### Screening crystals of space group P6_3/m for a target elastic constant C12

Aim: find which of 8 crystals of space group P6_3/m has an elastic constant C12 of 50.0 GPa, within 3.0 GPa. The elastic constant C12 is calculated with PBEsol in the unnamed code, one candidate at a time.

The candidates and their formation energy, as known from earlier calculations, are as follows.

| candidate | formation energy (eV/atom) |
|---|---|
| Sn3As4 | 0.184 |
| Nb3S4 | -1.262 |
| Si3As3N | -0.044 |
| Sn3P4 | 0.261 |
| Si3Sb4 | 0.395 |
| Sn3N4 | 0.224 |
| Ge3Sb4 | 0.274 |
| Ge3N4 | -0.156 |

Earlier data on crystals of space group P6_3/m: formation energy and elastic constant C12 mostly move in opposite directions. So a higher formation energy points to a lower elastic constant C12. This guides the selection.

Run 1 is for Si3Sb4. It gives 23.9 GPa. The result is too low. Next is a crystal with a lower formation energy: Sn3As4, with 0.184 eV/atom. It gives 24.0 GPa. This is too low. The next choice is Si3As3N, whose formation energy is lower, at -0.044 eV/atom. It gives 48.3 GPa. It matches 50.0 GPa within the tolerance. The search ends with this crystal.